**LaAl2Co (Cmmm): matching a target volume per atom through the biaxial strain in the (001) plane**

We searched for the biaxial strain in the (001) plane at which LaAl2Co (Cmmm) had a volume per atom of 20.56 Å³, allowing a deviation of 0.01 Å³. All runs used PET-OMat-S in UPET 0.3.1. We restricted ourselves to 0, +1, +2 and +3 %, because no calculations could be carried out at any other setting.

At 0 %, the first calculation gave 20.33 Å³.

We were too low at this stage. Since stretching a crystal usually gives it more volume, we moved to +2 %, on the side that should correct this. That run gave 20.47 Å³.

We drew a straight line through the last two results. It crossed the target at about +3.3 %, so we ran the nearest available setting, +3 %, and got 20.56 Å³.

This met the target of 20.56 Å³ within the tolerance, so we stopped.

The runs described so far are gathered in the following table, in the order in which they were done.

```
strain (%)  volume per atom (Å³)
0                          20.33
2                          20.47
3                          20.56
```